# Finding the biaxial strain in the (100) plane that gives AuRuGe2 (Pmn2_1) the right strain normal to the plane

Calculations with PBEsol in VASP 6.6.1 are used to track down the biaxial strain in the (100) plane at which the strain normal to the plane of AuRuGe2 (Pmn2_1) comes to -3.2 %, allowing a margin of 0.3 %. Runs are available at -2, -1, +1 and +2 % and at no other settings.

To begin with, a run at +1 % gives -1.4 %. So far the result is too high. Physics offers a guide here: a crystal that is stretched in a plane usually gets thinner across it. Following that hint, the next run uses +2 % and yields -3.0 %. With that, the target of -3.2 % is met within the tolerance, and two runs turned out to be enough.